### Tuning the volume per atom of Cd3Te2S (I-4m2) through the biaxial strain in the (100) plane

Which biaxial strain in the (100) plane puts the volume per atom of Cd3Te2S (I-4m2) at 32.4 Å³, allowing 0.1 Å³ either way? Runs with r2SCAN in VASP provide the answer. The calculations could be run only at -1, 0, +1 and +2 %.

We start at 0 %. The result is 31.7 Å³. So far the value is too low. Physics tells us that stretching a crystal usually gives it more volume. That points the search toward +1 %. The run there gives 32.1 Å³.

Drawing a straight line through the last two results points to about +1.7 %. The closest setting we can use is +2 %. It gives 32.4 Å³. This meets the target closely enough, and the search ends.